Using MACE-MPA-0 in MACE, we calculate the change in volume per atom of 10 selenium-doped crystals one at a time until one reaches 1.511 %, within 0.200 %. The table lists the distance to the site's neighbours of every candidate, taken from earlier calculations.

| candidate | crystal structure | defect | mean distance to neighbours (Å) |
|---|---|---|---|
| ZnSnAs2 | I-42d | Se-doped, cell of 32 atoms | 2.6782 |
| ZnTe | P6_422 | Se-doped, cell of 24 atoms | 2.5795 |
| Bi2TeO2 | I4/mmm | Se-doped, cell of 25 atoms | 3.7259 |
| InCuO2 | R-3m | Se-doped, cell of 28 atoms | 2.1332 |
| ZnS | zinc blende | Se-doped, cell of 32 atoms | 2.4486 |
| Ca2Ta2O7 | Fd-3m | Se-doped, cell of 44 atoms | 2.4565 |
| TiO2 | Pnma | Se-doped, cell of 24 atoms | 2.4648 |
| Al2CdS4 | spinel | Se-doped, cell of 28 atoms | 2.5432 |
| GaSb | zinc blende | Se-doped, cell of 32 atoms | 2.6396 |
| SiO2 | P1 | Se-doped, cell of 60 atoms | 2.2706 |

The choice follows a trend seen in earlier results for selenium-doped crystals. Those with a larger distance to the site's neighbours mostly have a smaller change in volume per atom.

Our first choice, Se-doped GaSb, yields -0.609 %. That is too low, so we turn to a crystal with a smaller distance to the site's neighbours: Se-doped SiO2, with 2.2706 Å. It gives 1.482 %. This is the crystal we are looking for, so the search stops here.